To find the pressure at which the volume per atom of In3Pd3Sn2 (R3m) is 21.02 Å³, within 0.08 Å³, I ran a series of calculations with PET-MAD-S 1.6 in UPET 0.3.1. The settings open to us are 0, 2, 4 and 6 GPa, and no other values can be run.

My starting point was 0 GPa, and the result there was 21.60 Å³.

The value so far was too high, and since pressure lowers the volume per atom, the next setting had to lie on the side that corrects this. I chose 4 GPa, which gave 20.48 Å³.

A straight line through the last two runs reaches the target at about 2.1 GPa, and the nearest setting available is 2 GPa, which gave 20.97 Å³.

Since this lies within the tolerance, the search was complete after three runs.

For reference, the table below lists every run from above in the order it was done.

| pressure (GPa) | volume per atom (Å³) |
|---|---|
| 0 | 21.60 |
| 4 | 20.48 |
| 2 | 20.97 |